Which of these 17 crystals of four elements has a degree of spin polarisation near the Fermi level of 65.03 %, within 3.00 %? To answer that, the candidates were calculated one at a time with r2SCAN in VASP 6.6.1. From earlier calculations, the mean nearest-neighbour distance of each candidate is already known:

| candidate | structure | mean nearest-neighbour distance (Å) |
|---|---|---|
| ZrCr2CN2 | I4mm | 2.0748 |
| VZnCu2S4 | I-4 | 2.2696 |
| FeRuBi2O6 | C2/m | 2.0294 |
| FeCoPdPt | Pmmm | 2.6509 |
| HfRuPb2O6 | P4/mmm | 2.1643 |
| V3Pd3Pt2Ge2 | P3m1 | 2.5056 |
| MnFeNi3Pd3 | P-4m2 | 2.5656 |
| Ba2TaRuO6 | Fm-3m | 2.1774 |
| CoPdPtW | Pmmm | 2.6922 |
| Al4CoPtRh2 | Cmmm | 2.5408 |
| TiFeNiPt | P4mm | 2.4965 |
| Sr2NbRuO6 | I4/m | 2.1186 |
| MnFe2CoPt2 | P4/mmm | 2.5682 |
| Sr2NbRuO6 | P4/mmm | 2.1240 |
| RbV2BiO6 | I-42m | 2.0703 |
| Fe3CoNiPt | P4mm | 2.4861 |
| V2CoNi2Si4 | P3m1 | 2.3289 |

Among crystals of four elements, a larger mean nearest-neighbour distance has mostly gone with a lower degree of spin polarisation near the Fermi level in earlier results. I used that to guide the choice. Starting with FeCoPdPt, the calculated degree of spin polarisation near the Fermi level is 43.28 %. This is less than the target, which points toward a smaller mean nearest-neighbour distance. Fe3CoNiPt, with 2.4861 Å, gives 70.84 %. Drawing a straight line through the last two points, the target should lie near a mean nearest-neighbour distance of 2.5208 Å. The closest remaining candidate is V3Pd3Pt2Ge2 at 2.5056 Å, which gives 37.75 %. Too low, so the next choice is a crystal whose mean nearest-neighbour distance is smaller. That is TiFeNiPt, at 2.4965 Å, and it comes out at 65.85 %. This crystal is the answer, since its result is within the tolerance of the target.